## Tuning the minimum direct gap of Al2GaInN4 (Cm) through the strain along [001] under uniaxial stress

The minimum direct gap of Al2GaInN4 (Cm) depends on the strain along [001] under uniaxial stress. We look for the strain along [001] under uniaxial stress that gives 1.41 eV, within 0.01 eV. For this we run PBE calculations in VASP 6.6.1. Settings in between cannot be run. The allowed settings are 0, +1.5, +3 and +4.5 %.

At +4.5 %, the first run gives 1.32 eV.

The first run was made at an extreme setting. Its result was too low. That leaves only the settings on one side. The next choice is +3 %, which gives 1.41 eV.

The tolerance is met. The search took two runs in total.